Using PET-OMat-S in UPET 0.3.1, candidates among 10 crystals of space group Cm are calculated one by one until one has a shear modulus within 3.0 GPa of 14.1 GPa. Earlier calculations give the following values of mean nearest-neighbour distance for the candidates.

\begin{tabular}{lr}
\hline
candidate & mean nearest-neighbour distance (Å) \\
\hline
ZnGaCuS3 & 2.3038 \\
HfVO4 & 1.8995 \\
YSc2InN4 & 2.2779 \\
Al5In3P4N4 & 2.1088 \\
Hg5SeS4 & 2.6072 \\
SiSn4Pb3 & 2.8124 \\
AlGa3In2SbAs5 & 2.5474 \\
ScAl3GaInN6 & 1.9432 \\
AlGa2As3 & 2.4855 \\
AlCuAg2 & 2.6331 \\
\hline
\end{tabular}

To choose the next candidate, use the trend seen earlier for crystals of space group Cm: those with a larger mean nearest-neighbour distance mostly have a lower shear modulus.

Starting with Al5In3P4N4, the result is 52.8 GPa. The result lies above the target, so AlGa3In2SbAs5, whose mean nearest-neighbour distance is larger at 2.5474 Å, is tried. It gives 28.9 GPa. Above the target: a larger mean nearest-neighbour distance is needed, and SiSn4Pb3, at 2.8124 Å, gives 15.2 GPa. This is the crystal that was looked for, so the search ends here.